Goal: a maximum zone-centre phonon frequency without LO shift of 176.6 cm⁻¹ (tolerance 7.0 cm⁻¹) among 8 crystals with the wurtzite structure. Method: AM05 in SIESTA 5.4.2, one candidate per run. The table below gives the mean nearest-neighbour distance of each candidate, taken from earlier calculations.

| candidate | mean nearest-neighbour distance (Å) |
|---|---|
| CuCl | 2.30 |
| GaAs | 2.47 |
| CuBr | 2.45 |
| CuI | 2.61 |
| InAs | 2.65 |
| InSb | 2.84 |
| AlAs | 2.47 |
| AlN | 1.89 |

Among crystals with the wurtzite structure, earlier results indicate that a larger mean nearest-neighbour distance usually comes with a lower maximum zone-centre phonon frequency without LO shift. This tells me which candidate to try.

1. My first calculation was for AlAs. It gave 357.1 cm⁻¹.
2. To bring the value down, I picked InSb, with a larger mean nearest-neighbour distance (2.84 Å), and got 179.3 cm⁻¹.

With this result inside the tolerance, I have found the crystal, after two runs.